For InSb (zinc blende), the aim is an in-plane stress of 0.72 GPa within 0.10 GPa, reached by varying the biaxial strain in the (110) plane. The runs use PET-MAD-S 1.6 in UPET. Calculations are available only at the settings -1.6, -0.8, +0.8 and +1.6 %.

The opening run is made at +1.6 % and gives 1.35 GPa.

Physical reasoning fixes the next step. The present value is too high, and more stretching needs more tensile stress, so the search continues with +0.8 %, giving 0.70 GPa. The result therefore matches the target of 0.72 GPa within the tolerance, and no further runs are needed.